Matching a set electron affinity within sheets that contain aluminium

The task is to find, among 8 sheets that contain aluminium, the one with an electron affinity of 3.41 eV within 0.10 eV. Calculations with r2SCAN+D3(BJ) in GPAW treat the candidates one by one. Earlier calculations provide the band gap of every candidate. The table shows these values.

```
candidate                 form  band gap (eV)
ScAlCl6               2 layers            4.3
Al2SeS     parallel, Se over S            2.1
AlClO             single layer            7.0
AlTe              single layer            2.2
AlHO2             single layer            5.1
AlGaTe2               2 layers            1.7
AlCl3             single layer            6.3
Al2GaTe3          single layer            2.0
```

The search relies on a trend from earlier results for sheets that contain aluminium: where the band gap is larger, the electron affinity is mostly smaller. Starting with AlTe, the search obtains 3.04 eV. That is too low, so the next candidate has a smaller band gap: AlGaTe2, with a band gap of 1.7 eV. It gives 3.73 eV. A linear estimate from the last two results places the target near a band gap of 1.9 eV. The closest candidate left is Al2GaTe3, at 2.0 eV, which yields 3.17 eV. After three runs, the search stops with no crystal found. The results and the guiding rule give the wanted crystal a band gap between 1.7 eV and 2.0 eV, yet none of the untried candidates lies there. Al2GaTe3 comes closest, with 3.17 eV.